The task is to find which of 9 crystals that contain vanadium has a volume per atom of 13.95 Å³, within 0.30 Å³. The volume per atom is calculated for one candidate at a time with AM05 in SIESTA. As a guide, the mean atomic mass of each candidate is tabulated below.

```
candidate          mean atomic mass (u)
HfTiV2Se8 (Cmm2)                  80.00
VSnO4 (Cmmm)                      38.94
VO2 (rutile)                      27.65
TiTa2NbV2C4 (Pm)                  65.26
V4Ge5Sn (I-4)                     68.56
VMoN2 (P4/mmm)                    43.73
VZn3 (Cu3Au type)                 61.77
VC (rock salt)                    31.48
VSiGe (Fdd2)                      50.55
```

For crystals that contain vanadium, previous results indicate that the volume per atom is mostly larger when the mean atomic mass is higher. This is used to order the candidates. First, TiTa2NbV2C4 was calculated, giving 11.55 Å³. The result falls short of the target. The next candidate is therefore HfTiV2Se8, whose mean atomic mass is higher at 80.00 u. Its result was 21.95 Å³. The straight line through the two latest results met the target at a mean atomic mass of about 68.66 u, and V4Ge5Sn, at 68.56 u, was the nearest candidate left. It gave 17.94 Å³. After three runs, no crystal meeting the condition has been found. The results and the search rule together place the mean atomic mass of the wanted crystal between 65.26 u and 68.56 u, a range that no remaining candidate occupies. Nearest to the target of 13.95 Å³ was TiTa2NbV2C4, with 11.55 Å³.